The task was to find the biaxial strain in the (11-20) plane that brought the volume per atom of InTlP2 (R3m) to 26.0 Å³, within 0.1 Å³. Each run was an r2SCAN calculation done in the unnamed code. We could only run calculations at -2, -1, 0, +1 and +2 %, so we limited the search to these settings.

As a starting point we chose 0 %. The result was 26.7 Å³. At this point the value was too high. We knew that stretching a crystal usually gives it more volume, so we chose -1 % as the next setting, on the side that this pointed to. It gave 26.3 Å³. The last two runs defined a straight line, which met the target at about -1.8 %. We chose -2 % as the nearest setting, and it gave 26.0 Å³. This met the target of 26.0 Å³ within the tolerance, so we stopped.